We searched for the biaxial strain in the (0001) plane that brought the volume per atom of GaInSbP (P3m1) to 27.95 Å³, within 0.03 Å³, using PET-OMat-S calculations performed with UPET 0.3.1. The grid of settings comprised -0.5, 0, +0.5 and +1 % only.

Starting at 0 %, we obtained 28.19 Å³. Because stretching a crystal usually gives it more volume, and the result up to that point was too high, -0.5 % was chosen next. It gave 27.96 Å³. This lay close enough to the target of 27.95 Å³, and the search stopped after two runs.